**A search among crystals of four elements for a given formation energy: progress report**

The question is which of 11 crystals of four elements has a formation energy of -0.1888 eV/atom, within 0.0400 eV/atom. We calculate the formation energy with PBE in VASP 6.6.1, one candidate at a time. For each candidate we already know the mean atomic mass, as shown below.

```
candidate	structure	mean atomic mass (u)
MnFeNi3Pt3	P4mm	109
ZnCdBi4O12	Pm	67
LaCrBC	P4_1	53
LaNi2SiBi	I4mm	99
Ga2In5As3P4	R3m	76
MgAlGaS4	R3m	36
Sc2AlBiO6	R32	42
Er2AlNi2Ge4	Cmce	85
Na3YMgSe4	P-43m	55
PdPtBiI	P3m1	159
Sm2DyCo2P2	Pbcm	92
```

Among crystals of four elements, a higher mean atomic mass has mostly gone together with a higher formation energy in earlier results. That trend helps decide which candidate to try next. The search begins with Na3YMgSe4, with a formation energy of -1.1261 eV/atom. That is too low, so the next candidate should have a higher mean atomic mass. We chose LaNi2SiBi, whose mean atomic mass is 99 u, and it gives -0.5679 eV/atom. Since the value is too low, we picked MnFeNi3Pt3, which has a higher mean atomic mass of 109 u. The result is -0.1868 eV/atom. That matches the target of -0.1888 eV/atom within the tolerance, and the search ends after three runs.